At what biaxial strain in the (010) plane does Fe2NiPt (Pmm2) reach a density of 13.11 g/cm³, to within 0.01 g/cm³? To find out, we run LDA calculations in SIESTA at several settings. The set of settings that can be run is fixed to -1.5, -1, -0.5 and 0 %.

The first run, at 0 %, gives 12.85 g/cm³. The result so far is too low. Since stretching a crystal usually lowers its density, the next run moves to −0.5 %, which gives 12.93 g/cm³. From the last two runs, a linear estimate lands at about −1.62 %. The closest setting we have is −1.5 %. There the value is 13.11 g/cm³. This meets the target within the tolerance. The search took three runs in total.

Here is the full list of runs described above, from first to last.

| strain (%) | density (g/cm³) |
|---|---|
| 0 | 12.85 |
| −0.5 | 12.93 |
| −1.5 | 13.11 |